Target: a mean nearest-neighbour distance of 1.854 Å for Cu2O (Pn-3m), to within 0.001 Å. Variable: biaxial strain in the (111) plane. Calculations: rigid-ion Morse, LAMMPS 22 Jul 2025. Calculations are available only at -1.5, 0, +1.5 and +3 %.

Run 1: 0 %, result 1.849 Å. It is known that stretching a crystal usually moves its atoms apart. As the value so far is too low, the search continued with +3 %. The result was 1.861 Å. By a linear estimate from the two latest runs, the target lies at about +1.3 %. The run is made at +1.5 %, the nearest possible setting, and gives 1.854 Å. This satisfies the tolerance for the target value 1.854 Å, and the search ends after three runs.